Using PBEsol in Quantum ESPRESSO 7.5, we search for the biaxial strain in the (100) plane that brings the minimum direct gap of AlGa2N3 (Cm) to 2.31 eV, accepting any result within 0.04 eV. Only the settings 0, +1.5, +3 and +4.5 % are available for runs.

Our first calculation was done at +4.5 %. It gives 1.82 eV. The first run already used the setting at the end of the range, and its value came out too low. Only settings on one side remain, so the next run used +1.5 %, which gave 2.32 eV. This result is inside the tolerance, so the search is complete. Interpolated between the calculated points, the value 2.31 eV is reached at roughly +1.56 %.